Sought: a crystal among 9 crystals of the WC type that contain phosphorus with a lattice parameter c of 3.429 Å, to within 0.010 Å. Calculations use PET-OMAD-S in UPET 0.3.1, one candidate after another. The table gives the mean atomic mass, already known, for every candidate.

| candidate | mean atomic mass (u) |
|---|---|
| GaP | 50.35 |
| WP | 107.41 |
| SnP | 74.84 |
| TaP | 105.96 |
| InP | 72.90 |
| AlP | 28.98 |
| BP | 20.89 |
| MoP | 63.46 |
| NbP | 61.94 |

Among crystals of the WC type that contain phosphorus, a higher mean atomic mass mostly goes with a larger lattice parameter c, according to earlier results. The choice of candidate follows this.

1. First up is SnP, with a result of 3.565 Å.
2. The result is too high. Next is NbP, whose mean atomic mass is lower at 61.94 u, and it gives 3.353 Å.
3. A straight line through the last two results puts the target at a mean atomic mass of about 66.56 u. Of those left, MoP comes nearest (63.46 u), and it gives 3.202 Å.
4. The result for MoP moved away from the target, against the rule of thumb, so mean atomic mass is not all that counts. The search goes on. Since the value is too low, InP follows, with its higher mean atomic mass of 72.90 u. The result is 3.423 Å.

It is therefore the crystal that was sought, and no further candidates need checking.